## Which of the films that contain scandium reaches a given ionisation energy

Using PBEsol in SIESTA, we work through 13 films that contain scandium, one at a time, in search of an ionisation energy of 5.217 eV within 0.100 eV. Before these calculations, the crystal structures are relaxed with r2SCAN.

The table below collects the band gap of every candidate from earlier calculations.

```
candidate         crystal structure    film  band gap (eV)
YSc4N5(100)                    C2/m   9.3 Å           0.60
ScAl2GaO6(10-10)              P-3m1  10.9 Å           2.47
YSc2AlInN5(010)                Imm2   6.9 Å           0.84
Sc2AlIn3N6(010)                C2/m  14.4 Å           0.44
ScAlN2(010)                      Cm  10.1 Å           2.67
ScGaN2(11-20)                  P3m1  10.1 Å           1.97
YSc5N6(010)                    Cmmm   6.8 Å           0.18
Sc3Al2N5(100)                  C2/m  17.6 Å           0.82
ScInO3(11-20)                  P3m1   6.7 Å           1.99
ScInN2(010)                  Pmc2_1  12.2 Å           1.22
Sc2GeTe4(100)                 I-4m2   8.7 Å           0.55
Sc2O3(100)                     C2/m   5.6 Å           3.79
MgScGaO4(11-20)                 R3m   4.9 Å           3.11
```

Earlier results establish a rule that holds for films that contain scandium: the band gap and the ionisation energy mostly rise together. This rule steers the search.

The search starts at YSc5N6(010), whose ionisation energy is 3.582 eV. We continue with ScInO3(11-20), whose band gap is larger at 1.99 eV, because the last result is too low. This yields 5.174 eV. The value lies within the tolerance, so this is the crystal in question and no further candidates need checking.